## Searching crystals that contain strontium for a crystal with a given maximum zone-centre phonon frequency without LO shift

For 11 crystals that contain strontium, the maximum zone-centre phonon frequency without LO shift is calculated with SevenNet-l3i5 in SevenNet 0.13.0, candidate by candidate, until one reaches 751 cm⁻¹ within 20 cm⁻¹.

Earlier calculations provide the bulk modulus for the candidates as follows.

```
candidate           structure  bulk modulus (GPa)
SrZrAg2Te4               Cmm2                  19
Sr2HfTiN4                C2/m                 138
SrRuSe3      cubic perovskite                  61
Sr2BiSbO6                C2/m                 123
Sr2TiPbO6                P4mm                  57
Sr2CaHf3O9             P4/mmm                 166
SrCaZr2O6                Imm2                 150
Sr2HfSnO6                P4/m                 151
Sr2NiCuP2               P-6m2                  69
Sr5AlIn4               P4/mmm                  28
Sr2Li2SeSF2              P4mm                  52
```

The choice of candidate follows a trend from earlier results for crystals that contain strontium: where the bulk modulus is higher, the maximum zone-centre phonon frequency without LO shift is mostly higher as well.

First calculated is Sr2CaHf3O9. Its maximum zone-centre phonon frequency without LO shift comes out as 781 cm⁻¹. The result lies above the target. Next is SrCaZr2O6, whose bulk modulus of 150 GPa is lower, and the calculation gives 767 cm⁻¹. With this value inside the tolerance, the crystal is the one sought, and the workflow finishes after two runs.